Question: which of 9 crystals of two elements has a transverse speed of sound of 7.673 km/s, within 0.200 km/s? The transverse speed of sound is calculated for one candidate at a time, with Tersoff in LAMMPS. The mean atomic mass, already known, is listed for each candidate:

```
candidate          mean atomic mass (u)
SiC (wurtzite)                     20.0
Si9Ge (Imm2)                       32.5
ZnO (zinc blende)                  40.7
Si3Ge5 (Amm2)                      55.9
Si5Ge7 (Cm)                        54.1
Si11Ge3 (R3m)                      37.6
SiGe (P-6m2)                       50.4
SiC (zinc blende)                  20.0
Si5Ge3 (P-43m)                     44.8
```

For crystals of two elements, earlier results link a higher mean atomic mass with a lower transverse speed of sound in most cases. Candidates are picked with this in mind. For ZnO, taken first, the transverse speed of sound is 2.865 km/s. To bring the value up, SiC (wurtzite) is chosen (mean atomic mass 20.0 u, lower). Result: 7.545 km/s. It meets the target of 7.673 km/s. This is the crystal sought.